Screening crystals that contain niobium by density of states near the Fermi level

Question: which of 14 crystals that contain niobium has a density of states near the Fermi level of 0.306 states/eV per atom, within 0.030 states/eV per atom? We calculate the density of states near the Fermi level one candidate at a time, using LDA in Elk. The geometries come from an earlier relaxation with PBE+D3(BJ). The mean atomic mass is already known for every candidate. It is listed below.

```
candidate,structure,mean atomic mass (u)
NbAs2,I4/mmm,81
NbSbI,P3m1,114
NbMoSe4,P-6m2,84
NbSbCl,P3m1,83
NbWS4,P-6m2,67
ZrHfNbS6,P3m1,62
NbSe2,CdI2 type,84
NbWSe2S2,P3m1,83
NbS2,CdI2 type,52
NbTeSe,P-6m2,100
NbMoTe2Se2,P3m1,100
Nb2Se3S,P3m1,76
NbMo2Se3S3,P3m1,69
NbTeSe,P6_3mc,100
```

The choice is guided by earlier results for crystals that contain niobium. They show that a higher mean atomic mass mostly comes with a higher density of states near the Fermi level.

The search begins with NbSe2, which gives 0.547 states/eV per atom.

Too high. We move to a lower mean atomic mass and try NbWS4 (67 u). The result is 0.424 states/eV per atom.

This is too high. So we pick a crystal with a lower mean atomic mass: ZrHfNbS6, at 62 u. It gives 0.292 states/eV per atom.

This crystal matches the target within the tolerance. The search is done.